Target electron affinity search in films with (11-20) faces that contain phosphorus

Which of 13 films with (11-20) faces that contain phosphorus has an electron affinity of 3.922 eV, within 0.050 eV? The electron affinity is calculated with PBE in VASP 6.6.1, one candidate at a time. All crystal structures had been relaxed with PBEsol before these calculations.

From earlier calculations, each candidate has a known band gap:

```
candidate          crystal structure    film  band gap (eV)
ScAl2P3(11-20)                 P-6m2   3.6 Å            0.5
Al2GaP3(11-20)                  P3m1   5.8 Å            0.5
Sr2PH(11-20)                    P3m1   6.6 Å            1.1
AlTlAsP(11-20)                  P3m1   8.2 Å            1.2
B2PN(11-20)                     P3m1   8.6 Å            0.8
Al3AsP2(11-20)                  P3m1   9.8 Å            0.9
AlIn4As2P3(11-20)                R3m   8.3 Å            1.3
AlBP2(11-20)                    P3m1  13.9 Å            0.4
Ga5As4P(11-20)                   R3m   7.9 Å            1.0
MgZnPI(11-20)                   P3m1   6.4 Å            1.7
Hg2PBr(11-20)                    R3m   8.6 Å            1.2
In2SbP(11-20)                    R3m   4.4 Å            1.5
Al2Ga3P4N(11-20)                 R3m   7.5 Å            1.5
```

For films with (11-20) faces that contain phosphorus, a larger band gap has mostly gone with a smaller electron affinity in earlier results. The choice is guided by that.

First up: AlBP2(11-20), with an electron affinity of 4.120 eV. With the value too high, ScAl2P3(11-20) is tried next for its larger band gap of 0.5 eV. Result: 4.602 eV. This time the rule fails: ScAl2P3(11-20) moves away from the target, so more than band gap is at play. The search proceeds. Since the result exceeds the target, Al3AsP2(11-20) follows, with a larger band gap of 0.9 eV, and yields 4.661 eV. Contrary to the rule of thumb, Al3AsP2(11-20) takes the result away from the target, showing that band gap is not the whole story. Searching continues. Since the result exceeds the target, AlIn4As2P3(11-20) follows, with a larger band gap of 1.3 eV, and yields 3.900 eV. This crystal is the one sought, matching 3.922 eV. The search ends after four runs.